The goal is a crystal with a static permittivity of 10.66, within 0.40. The candidates are 10 crystals with the rutile structure. We compute them one after another with r2SCAN in the unnamed code. Previous calculations provide the band gap for all candidates. The table below collects them.

| candidate | band gap (eV) |
|---|---|
| MgH2 | 4.386 |
| MgCl2 | 5.536 |
| CeO2 | 2.337 |
| SnO2 | 1.768 |
| ThO2 | 4.718 |
| MgF2 | 8.070 |
| ZnF2 | 4.278 |
| SrCl2 | 5.956 |
| GeO2 | 2.514 |
| MgBr2 | 4.016 |

The choice of candidates follows a trend in earlier results for crystals with the rutile structure. There, a larger band gap mostly comes with a lower static permittivity.

We start with ZnF2, which gives 7.52. The result undershoots. A smaller band gap should help, so we take MgBr2 (4.016 eV). It returns 9.38. This falls short of the target. The next candidate has a smaller band gap. We choose GeO2, with 2.514 eV, which yields 12.86. A total of three runs did not yield the wanted crystal. The search rule, together with these results, points to a band gap between 2.514 eV and 4.016 eV. None of the untried candidates has a band gap within these bounds. The result closest to the target was that of MgBr2, at 9.38.